This section searches for the share of Se replaced by Te at which GaAg2BSe4 (I-4) has a density of 5.90 g/cm³, within 0.02 g/cm³. The runs use PBEsol in GPAW 26.7.0. The data set covers 0, 25, 50, 75 and 100 % and no intermediate settings.

First, at 100 %: 6.32 g/cm³.

Starting from an end of the range produced a value that was too high, so all remaining candidates lie on one side. Next in line is 75 %, with a result of 6.25 g/cm³.

Since the direction was right but the step too small, 50 % comes next, with 6.15 g/cm³.

The change went the right way and fell short, so the search continues to 25 %, where the result is 6.12 g/cm³.

The last step went the right way but not far enough, so the next run goes further, to 0 %. It gives 5.91 g/cm³.

This is within the tolerance, so the search ends here.